Calculations with PET-OMat-S+D3(BJ) in UPET 0.3.1 are made for one candidate after another, to find which of 8 crystals of space group Pnma that contain selenium has a bulk modulus of 27.6 GPa within 1.0 GPa. Values of formation energy from prior calculations are available for all candidates:

| candidate | formation energy (eV/atom) |
|---|---|
| MoTeSe | −0.470 |
| LaScSe3 | −1.924 |
| In2SeS | −0.543 |
| LaInSe3 | −1.265 |
| SbAsSe3 | −0.178 |
| LaYSe3 | −1.987 |
| ScSbSe3 | −0.961 |
| HgSe | −0.130 |

The choice is guided by earlier results for crystals of space group Pnma that contain selenium: in these, a higher formation energy mostly accompanies a lower bulk modulus. For the first candidate, LaScSe3, the bulk modulus is found to be 64.0 GPa. As the value is above the target, SbAsSe3 is tried next, having a higher formation energy (−0.178 eV/atom). It yields 28.2 GPa. This matches the target of 27.6 GPa within the tolerance, so the search is complete.